# Targeting a given minimum optical phonon frequency within crystals of three elements

Which of 10 crystals of three elements reaches a minimum optical phonon frequency of 61.0 cm⁻¹, to within 10.0 cm⁻¹? Candidates are calculated in turn with PBE+D3 in Quantum ESPRESSO 7.5. Values of the volume per atom, known from earlier calculations, are given for each candidate in the table below.

```
candidate	structure	volume per atom (Å³)
Ca3PN	Pm-3m	20.5
Al4P3N	P-43m	17.4
Ca3AsN	Pm-3m	21.0
SrCuSb	half-Heusler	25.2
BC2N	Pmm2	5.9
B4P3N	P-43m	10.1
Ge2CO2	I-4m2	12.4
Al2SbAs	P3m1	26.3
CaHBr	P4/nmm	19.6
Ca3BiN	Pm-3m	22.9
```

Earlier results for crystals of three elements show that those with a larger volume per atom mostly have a lower minimum optical phonon frequency, and this guides the choice of candidates.

The search opens with BC2N, at 703.5 cm⁻¹. With the result above the target, the search moves to a larger volume per atom and takes SrCuSb (25.2 Å³), which gives 116.2 cm⁻¹. A value that is too high calls for a larger volume per atom, so Al2SbAs, whose volume per atom is 26.3 Å³, is calculated next, giving 54.8 cm⁻¹. This is the crystal sought, and the search ends.